The search covers 13 crystals of space group R3m, with the goal of a minimum direct gap of 4.849 eV to within 0.100 eV. Candidates are calculated one by one with PBE as implemented in CP2K 2026.2. The crystal structures were relaxed beforehand with a different method, LDA. The following table gives the known mean atomic mass of every candidate.

<table>
<tr><th>candidate</th><th>mean atomic mass (u)</th></tr>
<tr><td>ScNbCo2Sb2</td><td>83.21</td></tr>
<tr><td>Cd5Te4S</td><td>110.45</td></tr>
<tr><td>Sc3GaInN5</td><td>38.94</td></tr>
<tr><td>MgZn3CdS5</td><td>49.32</td></tr>
<tr><td>Al2Ga3As2P3</td><td>50.59</td></tr>
<tr><td>Hf2AgIrSn2</td><td>149.08</td></tr>
<tr><td>Al5SbAs3P</td><td>51.24</td></tr>
<tr><td>InAgAsI</td><td>106.13</td></tr>
<tr><td>CaSnO3</td><td>41.36</td></tr>
<tr><td>Lu3GaInN5</td><td>77.95</td></tr>
<tr><td>Cs2In2Br3F3</td><td>79.22</td></tr>
<tr><td>NaCNO</td><td>16.25</td></tr>
<tr><td>K2TaNbO6</td><td>44.80</td></tr>
</table>

Earlier results for crystals of space group R3m indicate that the mean atomic mass and the minimum direct gap mostly move in opposite directions. Candidates with a higher mean atomic mass are therefore expected to have a smaller minimum direct gap.

The first candidate is Cs2In2Br3F3, whose minimum direct gap comes out as 2.841 eV.

The result lies below the target, so the search turns to NaCNO, whose mean atomic mass of 16.25 u is lower. Its calculated value is 4.904 eV.

This is close enough to the target of 4.849 eV, and the search among the crystals ends here.